The question is which biaxial strain in the (100) plane gives Al7CoCu4Ir4 (Cmm2) a density of 10.54 g/cm³, allowing 0.01 g/cm³. It is settled by LDA calculations in VASP. Runs exist for -2.25, -1.5, -0.75 and 0 % only.

At 0 %, the starting point, the result is 10.26 g/cm³.

It is known that stretching a crystal usually lowers its density. With the current value too low, the next run uses -0.75 % and yields 10.36 g/cm³.

Drawing a straight line through the two latest results puts the target near -2.10 %. At -2.25 %, the nearest setting, the result is 10.54 g/cm³.

That result meets the target of 10.54 g/cm³ within the tolerance, so no further runs are needed.